The question here is which strain along [010] under uniaxial stress gives AlIn5As6 (Cm) a uniaxial stress of -0.8 GPa, within 0.1 GPa. We calculate the uniaxial stress with PBE+D3(BJ), using CP2K. The calculations are possible at -2, -1, +1 and +2 % and at no other setting.

The first run, at -2 %, gives -1.5 GPa. The current value is too low, and more stretching needs more tensile stress. The next setting is therefore +1 %. It returns 0.7 GPa. A linear estimate from the last two points puts the target at about -1.0 %. The closest setting available is -1 %, and it yields -0.7 GPa. At -1 % we obtain -0.7 GPa, which matches the target of -0.8 GPa within the tolerance, after three runs in total.